## The minimum direct gap of crystals with the zinc-blende structure and a search for a set value

Which of 11 crystals with the zinc-blende structure has a minimum direct gap of 6.2 eV, within 0.2 eV? We calculate the minimum direct gap for one candidate at a time, using r2SCAN+rVV10 in VASP 6.6.1.

The table below gives the known mean atomic mass of every candidate.

```
candidate  mean atomic mass (u)
CdTe                      120.0
AlSb                       74.4
NaF                        21.0
AlP                        29.0
BeS                        20.5
CuI                        95.2
HfC                        95.3
SnC                        65.4
MgTe                       76.0
SiSn                       73.4
ZnS                        48.7
```

Earlier results for crystals with the zinc-blende structure show a trend. Those with a higher mean atomic mass mostly have a smaller minimum direct gap. I used this to choose the next candidate. The first candidate is CuI. Its minimum direct gap comes out as 1.7 eV. The result is below the target. The next candidate should have a lower mean atomic mass. We choose BeS, at 20.5 u. It gives 6.2 eV. That matches the target of 6.2 eV within the tolerance. The search ends with this crystal.